Effect of biaxial strain in the (001) plane on the in-plane stress of RbBa4Sb3O (I4/mcm)

Calculations with PBE, performed in VASP, are used to determine the biaxial strain in the (001) plane at which RbBa4Sb3O (I4/mcm) attains an in-plane stress of -1.16 GPa, within 0.10 GPa. Runs are restricted to the settings -2, -1, +1 and +2 %.

A first calculation at -1 % gives a value of -0.51 GPa. At this stage the result was too high. It is known that more stretching needs more tensile stress. Accordingly, the search moved to -2 %, where the calculated value was -1.09 GPa. This result lies within the tolerance, and the search ended.